The target is a mean nearest-neighbour distance of 2.1535 Å for KCrF3 (C2/m), within 0.0010 Å. The setting to vary is biaxial strain in the (001) plane. Each run uses PBE in VASP 6.6.1. The settings at which a calculation may be performed are restricted to -2.4, -1.6, -0.8 and 0 %.

The first run is at 0 %. It gives 2.1611 Å.
So far the result was too high. It is known that stretching a crystal usually moves its atoms apart. That pointed to -0.8 % as the next setting. The run gave 2.1537 Å.
This result is within the tolerance. In total the search used two runs.